Which of 14 crystals that contain strontium has a density of 5.75 g/cm³, within 0.08 g/cm³? The density is calculated with CHGNet 0.3.0 in the chgnet package, one candidate at a time. The mean atomic mass of each candidate is already known:

```
candidate,mean atomic mass (u)
Sr2SnO4 (I4/mmm),51.14
Sr2ZrHfO6 (I4/m),54.09
SrB6 (Pm-3m),21.78
Sr4MgTi3O10 (I-4m2),37.69
Sr3CoIrO6 (R-3c),55.46
Sr3NiIrO6 (R-3c),55.43
SrZn2As2 (P-3m1),73.64
Sr3PbO (Pm-3m),97.21
Sr2YVO6 (Fm-3m),41.11
Sr2CaMoO6 (Fm-3m),40.73
SrLi2HfGe2 (P-62m),70.88
Sr4MnCuO6 (C2/m),47.08
SrTi2SnO6 (P4/mmm),39.81
SrVInO4 (I4mm),45.34
```

Guide for the search: among crystals that contain strontium, the mean atomic mass and the density have mostly risen together in earlier results, a higher mean atomic mass going with a higher density.

For SrZn2As2, taken first, the calculated density is 5.24 g/cm³. Result below target. Next candidate Sr3PbO, whose mean atomic mass of 97.21 u is higher. It gives 5.68 g/cm³. Match found: this is the crystal that was looked for. Search closed.